Question: which of the 14 crystals that contain gallium has a minimum direct gap of 1.026 eV, within 0.200 eV? I calculate the minimum direct gap with LDA in CP2K 2026.2, one candidate at a time.

Known mean atomic mass of each candidate:

```
candidate,structure,mean atomic mass (u)
GaB3P2N2,P-6m2,24.0
MgGaInO4,Imma,39.0
Ga2AsP,P3m1,61.3
Al2Ga2AsP3,Amm2,45.2
AlGa3Sb4,P-4m2,90.4
GaBO3,R-3c,25.7
VGaSi2O8,I-4m2,25.4
AlGa2As2P,P3m1,57.9
ScGaIn2N4,P3m1,50.0
Ga4As3P,Pmm2,66.8
AlGaInP3,P3m1,50.7
Ga2PN,P-4m2,46.1
Sc2AlGaO6,R3,28.3
ScGa2InO6,P-3m1,39.5
```

My choice follows earlier results for crystals that contain gallium, in which a higher mean atomic mass mostly came with a smaller minimum direct gap. Run 1 is VGaSi2O8, giving 1.500 eV. That is above the target. I move to a higher mean atomic mass and take Sc2AlGaO6 (28.3 u), which gives 4.897 eV. For Sc2AlGaO6 the value went the wrong way despite its mean atomic mass, so the rule of thumb does not hold every time. The search continues. Since the value is too high, I pick AlGa3Sb4, whose mean atomic mass is higher at 90.4 u. Result: 0.407 eV. Below target, so I go to Ga4As3P, with a lower mean atomic mass of 66.8 u, and get 0.716 eV. The linear estimate from the last two results is a mean atomic mass of roughly 43.1 u. The closest remaining candidate is Al2Ga2AsP3, at 45.2 u. Result: 1.414 eV. Drawing a straight line through the last two points, I expect the target near a mean atomic mass of 57.2 u. I take AlGa2As2P (57.9 u) and get 1.046 eV. This is the crystal I was looking for, and the search ends after six runs.